Calculations with r2SCAN+D3(BJ)-ATM in the unnamed plane-wave code are used to find the share of S replaced by Se at which the mean nearest-neighbour distance of LaS (rock salt) comes to 2.9900 Å, within 0.0050 Å. The choice of setting is confined to 0, 25, 50, 75 and 100 %, as runs cannot be performed anywhere else.

A first run was made at 75 %, giving 3.0156 Å.

The result is too high. Since one run does not show which way to go, a second run was made at 25 %, giving 2.9618 Å.

The linear estimate based on the last two runs is about 51 %. Since 50 % is the nearest available setting, it was chosen, giving 2.9892 Å.

The result lies within the tolerance of the target, and no further runs are made. In total, three runs were required.

The table below lists every run described above, in chronological order.

```
share replaced (%)  mean nearest-neighbour distance (Å)
75                                               3.0156
25                                               2.9618
50                                               2.9892
```